In this exercise, the pressure is varied until the mean nearest-neighbour distance of NiPt3Si3Ge (Pm) equals 2.360 Å within 0.002 Å. The values are calculated with PBE using VASP. The admissible settings for a run are 0, 4, 8, 12 and 16 GPa. No other values can be treated.

The calculation at 16 GPa, our starting point, gives 2.354 Å. We know from physics that pressure usually brings the atoms closer together. With the present value too low, the appropriate next setting is 8 GPa, and the calculation there gives 2.374 Å. A straight line through the last two runs reaches the target at about 13.6 GPa. The nearest available setting is 12 GPa, which gives 2.364 Å. Between the neighbouring settings 12 GPa and 16 GPa the result passes through the target value 2.360 Å, but neither setting brings it within the tolerance. The best available choice is 12 GPa, which gives 2.364 Å. A linear estimate between the two results places the target near 13.6 GPa.

All of the runs described so far are summarised below in the order of their execution.

\begin{tabular}{lr}
\hline
pressure (GPa) & mean nearest-neighbour distance (Å) \\
\hline
16 & 2.354 \\
8 & 2.374 \\
12 & 2.364 \\
\hline
\end{tabular}